Search for AlInO3 (Cc): at what strain along [010] under uniaxial stress is the volume per atom equal to 15.445 Å³, within 0.020 Å³? Each run is a PBE calculation in VASP 6.6.1. Runs are available only at -1.5, 0, +1.5 and +3 %.

Run 1 at +3 % gives 15.613 Å³.

Current value: too high. It is known that stretching a crystal usually gives it more volume. That points to +1.5 %, which gives 15.547 Å³.

A straight line through the last two runs reaches the target at about -0.8 %. The nearest setting available is -1.5 %. It gives 15.392 Å³.

By a straight line through the last two results, the target lies near -0.5 %. So the next run is at 0 %. It gives 15.475 Å³.

Settings -1.5 % and 0 % bracket the target of 15.445 Å³. Both miss the tolerance. 0 % comes closest, with 15.475 Å³. The target would be reached at about -0.5 % on a straight line between them.